Our task concerns CaMgC2O6 (R-3). We look for the biaxial strain in the (0001) plane at which its minimum optical phonon frequency is 127.78 cm⁻¹, within 2.00 cm⁻¹. The calculations use PBEsol and run in VASP 6.6.1. Only the following settings can be chosen for a run: -3, -2, -1 and 0 %.

At 0 %, the first calculation yields 151.15 cm⁻¹.

The first run sat at one end of the range of settings, and its result came out too high. That leaves settings on one side only. The next run, at -1 %, gives 143.22 cm⁻¹.

A straight line through the two latest points crosses the target at roughly -2.9 %. So we go to -3 %, the nearest setting. This gives 120.70 cm⁻¹.

A linear estimate from the last two runs points to about -2.4 %. We cannot use that exact value. The closest setting is -2 %, and it gives 133.18 cm⁻¹.

Look at -3 % and -2 %. No other setting lies between them. The target of 127.78 cm⁻¹ falls between their results. But both results miss the tolerance. So the search ends with -2 % as the closest, at 133.18 cm⁻¹. Drawing a straight line between the two results gives about -2.4 %.